Calculations with PBEsol in VASP are used to find the pressure at which the lattice parameter c of HfB2 (P6/mmm) comes to 3.392 Å, within 0.004 Å. Runs are possible at 0, 4, 8, 12 and 16 GPa, and not at any setting in between.

Starting at 0 GPa, the calculation gives 3.447 Å. It is known that pressure usually shortens the lattice parameters. As the value obtained so far is too high, the search moves to 4 GPa, and the result there is 3.428 Å. Drawing a straight line through the two latest points puts the target at roughly 11.6 GPa. At 12 GPa, the nearest available setting, the result is 3.393 Å. This meets the target of 3.392 Å within the tolerance, and no further runs are needed.